## Tuning the mean nearest-neighbour distance of Mg4SiSnO8 (F-43m) by varying the biaxial strain in the (001) plane

Runs with PBEsol in VASP were used to locate the biaxial strain in the (001) plane at which the mean nearest-neighbour distance of Mg4SiSnO8 (F-43m) equals 1.864 Å to within 0.001 Å. Runs are restricted to the following settings: -2.4, -1.6, -0.8 and 0 %.

The first run is at 0 % and gives 1.873 Å.

So far the value is too high. The next setting follows from the fact that stretching a crystal usually moves its atoms apart, which points to -0.8 %. Its result is 1.869 Å.

The straight line through the two most recent points crosses the target at about -1.80 %. Running at -1.6 %, the nearest option, gives 1.864 Å.

With this result inside the tolerance, the search is complete after three runs.